# Search among crystals that contain oxygen for a target minimum direct gap

Target: a minimum direct gap of 1.131 eV, within 0.100 eV. Candidates: 13 crystals that contain oxygen. Each is calculated with PBE+D3(BJ) in Quantum ESPRESSO 7.5, one at a time. All structures had first been relaxed using PBEsol.

The mean atomic mass of each candidate is already known. It is listed below.

<table>
<tr><th>candidate</th><th>structure</th><th>mean atomic mass (u)</th></tr>
<tr><td>SiGe2SnO8</td><td>C2</td><td>35.00</td></tr>
<tr><td>K2Si4O9</td><td>P-1</td><td>22.30</td></tr>
<tr><td>CaZn5O6</td><td>R3</td><td>38.58</td></tr>
<tr><td>Bi2SO2</td><td>I4/mmm</td><td>96.40</td></tr>
<tr><td>Cs2O</td><td>R-3m</td><td>93.94</td></tr>
<tr><td>LuAlGa2O6</td><td>Cm</td><td>43.74</td></tr>
<tr><td>MgZn2O3</td><td>I-4m2</td><td>33.84</td></tr>
<tr><td>CaLi2GeO4</td><td>I-42m</td><td>23.82</td></tr>
<tr><td>Al2GaInO6</td><td>Cm</td><td>33.45</td></tr>
<tr><td>AlPO4</td><td>I-4</td><td>20.33</td></tr>
<tr><td>Bi2O3</td><td>P-42_1c</td><td>93.19</td></tr>
<tr><td>MgZn2Be2O5</td><td>Cm</td><td>25.31</td></tr>
<tr><td>CuBiC2O6</td><td>R-3</td><td>39.25</td></tr>
</table>

The choice is guided by earlier results for crystals that contain oxygen. In these, the minimum direct gap is mostly smaller where the mean atomic mass is higher. We start with CaZn5O6, which gives 1.265 eV. Too high. Next is CuBiC2O6, whose mean atomic mass is higher at 39.25 u. The result is 1.093 eV. This meets the target of 1.131 eV. The search ends here.